A crystal with the wanted formation energy among crystals of space group Fm-3m

Which of 9 crystals of space group Fm-3m has a formation energy of -0.714 eV/atom, to within 0.100 eV/atom? I answer it with LDA in SIESTA 5.4.2, one candidate after another. We already have the mean nearest-neighbour distance for every candidate from earlier calculations. They are:

```json
[
  {"candidate": "Sr2NbInO6", "mean nearest-neighbour distance (Å)": 2.15},
  {"candidate": "SrIrPb2O6", "mean nearest-neighbour distance (Å)": 2.14},
  {"candidate": "CaMoPb2O6", "mean nearest-neighbour distance (Å)": 2.13},
  {"candidate": "Sr2ZrPdO6", "mean nearest-neighbour distance (Å)": 2.12},
  {"candidate": "TiSnF6", "mean nearest-neighbour distance (Å)": 1.92},
  {"candidate": "Rb2TeCl6", "mean nearest-neighbour distance (Å)": 2.76},
  {"candidate": "TaNbIr6", "mean nearest-neighbour distance (Å)": 2.73},
  {"candidate": "Sr2NbAlO6", "mean nearest-neighbour distance (Å)": 2.06},
  {"candidate": "AgW3", "mean nearest-neighbour distance (Å)": 2.73}
]
```

I let earlier results for crystals of space group Fm-3m guide the choice. In those, the formation energy is mostly higher where the mean nearest-neighbour distance is larger.

1. The first candidate is CaMoPb2O6, with a formation energy of -2.221 eV/atom.
2. The value is too low. Next is TaNbIr6, with a larger mean nearest-neighbour distance of 2.73 Å, and it gives -0.683 eV/atom.

It falls within the tolerance, so this crystal is the one, found after two runs.